For Sn3SeS2 (C2/m), we look for the strain along [001] under uniaxial stress at which the minimum direct gap comes to 0.24 eV, allowing a deviation of 0.01 eV. Each run uses rev-vdW-DF2 in VASP 6.6.1. Calculations are available only at the following settings: -1, 0, +1 and +2 %.

We begin at 0 % and obtain 0.20 eV.

One run cannot show whether to increase or decrease the setting, and the value is too low. At -1 % we obtain 0.17 eV.

Drawing a straight line through the last two points gives an estimate of about +1.3 %. We run the nearest setting, +1 %, and get 0.23 eV.

Here the result meets the target within the tolerance, and the search is complete after three runs.